Wanted is the pressure at which the longitudinal speed of sound of TiAlCu2 (Heusler) comes to 6.068 km/s, give or take 0.050 km/s. The answer comes from calculations with PET-OMAD-S in UPET. Runs are possible only at 0, 4, 8 and 16 GPa.

The first run is at 4 GPa and gives 5.849 km/s. The result is too low, and one run cannot show the direction. So the next run is at 8 GPa, which gives 6.087 km/s. This meets the target of 6.068 km/s. The search took two runs.